For NaLiTaNbO6 (R3), which biaxial strain in the (0001) plane brings the volume per atom to 11.471 Å³, within 0.020 Å³? We calculate it with PBEsol, using Quantum ESPRESSO. Only -0.75, 0, +0.75 and +1.5 % are possible settings for a run here.

Run one, at 0 %: 11.347 Å³. The current value is too low, and stretching a crystal usually gives it more volume. So the next run uses +0.75 %. The result is 11.467 Å³. The result matches 11.471 Å³ within the tolerance, which ends the search after two runs.